We wish to know the share of Se replaced by S at which the band gap of Zn2TeSe (P3m1) comes to 0.328 eV, give or take 0.010 eV. Calculations with PBE, carried out in the unnamed plane-wave code, will settle the question. It should be borne in mind that the computations are limited to 0, 33.3, 66.7 and 100 %.

We begin at 33.3 % and obtain 0.391 eV. The value is above the target. One run alone does not show the direction to move in, so we try 66.7 % next and obtain 0.324 eV. We are within the tolerance, so the search is complete. If we interpolate between the calculated points, exactly 0.328 eV corresponds to about 64.7 %.